Searching among crystals that contain sodium for a given density

Among 9 crystals that contain sodium, we look for one whose density comes to 2.9 g/cm³, allowing 0.1 g/cm³. The density is obtained with PET-MAD-S 1.6+D3(BJ) in UPET 0.3.1, candidate by candidate.

The table below lists the mean atomic mass of each candidate, which is already known.

| candidate | structure | mean atomic mass (u) |
|---|---|---|
| RbNaH2 | P4/mmm | 28 |
| NaLiTaNbO6 | R3 | 40 |
| NaBiS2 | Fdd2 | 74 |
| NaCdF3 | cubic perovskite | 38 |
| Na2CaH2Cl2 | P4/mmm | 23 |
| Na3PS4 | I-42m | 29 |
| NaLiSe | P4/nmm | 36 |
| NaBiSe2 | P3m1 | 97 |
| NaLi3H4 | Pm-3m | 6 |

Previous results for crystals that contain sodium indicate that a higher mean atomic mass mostly comes with a higher density. Candidates are chosen with this in mind.

Calculated first, NaBiS2 has a density of 5.3 g/cm³. Above the target as it is, this result calls for a crystal with a lower mean atomic mass. The choice falls on NaLiSe, with 36 u, which gives 2.9 g/cm³. This crystal is the one sought, and the search ends after two runs.